Aim of this series: pick out, from 12 crystals that contain cobalt, a crystal with a maximum zone-centre phonon frequency without LO shift of 377.2 cm⁻¹ within 6.0 cm⁻¹, calculating one candidate at a time with SevenNet-0 in SevenNet 0.13.0. Before the runs, the mean atomic mass of all candidates was available, as follows.

```
candidate             mean atomic mass (u)
FeCoNi2Si8 (Cm)                      38.07
Co2NiPt3 (C2/m)                     126.97
FeCo4 (C2/m)                         58.32
TaCo5IrMo (Amm2)                     95.47
TiAl2Co (I4/mmm)                     40.19
InFe2Co4Ge (R-3m)                    66.86
MgCo2O3 (Imm2)                       31.69
Mn3Al6CoCu2 (P4/mmm)                 42.73
CoRh (C2/m)                          80.92
FeCo3 (C2/m)                         58.16
Co2NiAg (P4mm)                       71.11
Co2Ni2Si3Ge (Pm)                     49.02
```

Among crystals that contain cobalt, a higher mean atomic mass had mostly gone with a lower maximum zone-centre phonon frequency without LO shift in earlier results. The search was steered by this. First candidate: Mn3Al6CoCu2. Its maximum zone-centre phonon frequency without LO shift came out as 358.7 cm⁻¹. Result too low. Moved to a lower mean atomic mass with FeCoNi2Si8 (38.07 u): 371.7 cm⁻¹. Its result lay within the tolerance, so this was the crystal looked for. The search ended after two runs.